What strain along [11-20] under uniaxial stress brings the uniaxial stress of ScAlO3 (R3m) to -2.651 GPa, within 0.500 GPa? This was settled by calculations with PET-MAD-S 1.6, using UPET. The answer has to be looked for among -2, -1, +1 and +2 %, since runs are possible at these settings only.

A value of 4.112 GPa was obtained from the first run, at +2 %. It is known that more stretching needs more tensile stress. With the current value too high, the search was therefore moved to +1 %, where 2.119 GPa was found. A linear estimate from the last two runs puts the target at about -1.4 %, so the nearest setting available, -1 %, was used next. It gave -2.347 GPa. This agrees with the target of -2.651 GPa within the tolerance. In total, three runs were made.